## Screening crystals that contain molybdenum by net spin moment per atom

Among 12 crystals that contain molybdenum, which has a net spin moment per atom of 0.426 μB? We accept a deviation of 0.040 μB. The net spin moment per atom comes from LAK calculations in VASP, one candidate at a time. PBEsol was used for the relaxation that preceded these calculations. Each candidate's density of states near the Fermi level, taken from earlier calculations:

```
candidate,DOS within 0.2 eV of the Fermi level (states/eV per atom)
Co2Mo (cubic Laves),0.650
La2MoN2O2 (P-6m2),0.120
CaCrMoO6 (P312),0.428
MnMo (R-3m),1.118
HfMoO4 (Cmmm),0.211
MoO2 (rutile),0.184
Fe3Mo3Sn2 (R-3m),0.685
Ga2Fe3Mo3 (R-3m),0.715
MnMoB2O6 (R-3),0.241
InFeMo (I4mm),0.511
TiPt4Mo (F-43m),0.540
Fe2MoB4 (Immm),0.457
```

A guide for crystals that contain molybdenum: when the density of states near the Fermi level is higher, the net spin moment per atom is mostly larger. Earlier results show this.

1. First comes Ga2Fe3Mo3, with a result of 0.913 μB.
2. Since the value is too high, the next candidate has a lower density of states near the Fermi level. That is CaCrMoO6, with 0.428 states/eV per atom. Its result is 0.222 μB.
3. A linear estimate from the last two points gives a density of states near the Fermi level of about 0.513 states/eV per atom. Of those left, InFeMo comes nearest, with 0.511 states/eV per atom. It gives 0.652 μB.
4. Assuming a straight line through the last two results, the target lies at a density of states near the Fermi level of about 0.467 states/eV per atom. We pick Fe2MoB4, whose density of states near the Fermi level of 0.457 states/eV per atom is closest, and get 0.421 μB.

That matches the target of 0.426 μB. The search ends here.